The search concerns Fe7Co (C2/m): which strain along [001] under uniaxial stress gives a volume per atom of 11.640 Å³, within 0.010 Å³? It is carried out with PBE in VASP 6.6.1. The available settings are limited to -1.5, 0, +1.5 and +3 %.

First, 0 % is tried, giving 11.475 Å³. The value so far is too low. Since stretching a crystal usually gives it more volume, +1.5 % was run next. It gave 11.560 Å³. The last two runs, joined by a straight line, point to about +2.9 %. At +3 %, the nearest available, 11.640 Å³ is obtained. With this, the target of 11.640 Å³ is matched within the tolerance. The search ends here.

A summary of every run is given below, in the order of execution.

```
strain (%)  volume per atom (Å³)
0                         11.475
1.5                       11.560
3                         11.640
```